Search over biaxial strain in the (001) plane for a target mean nearest-neighbour distance in CoCu2SnS4 (Fmm2)

For CoCu2SnS4 (Fmm2), the biaxial strain in the (001) plane was sought at which the mean nearest-neighbour distance equals 2.278 Å to within 0.001 Å, using UPET 0.3.1 with PET-OMat-S+D3(BJ). No settings other than -1, 0, +1 and +2 % are accessible in the calculations.

Starting at 0 % gave 2.276 Å. Because stretching a crystal usually moves its atoms apart, a result that is too low indicates on which side the next setting lies. +2 % was therefore run, giving 2.282 Å. A linear estimate from the last two results places the target near +0.7 %. The closest available setting is +1 %, which gave 2.279 Å. At +1 %, the result of 2.279 Å satisfies the target of 2.278 Å. In total, three runs were needed.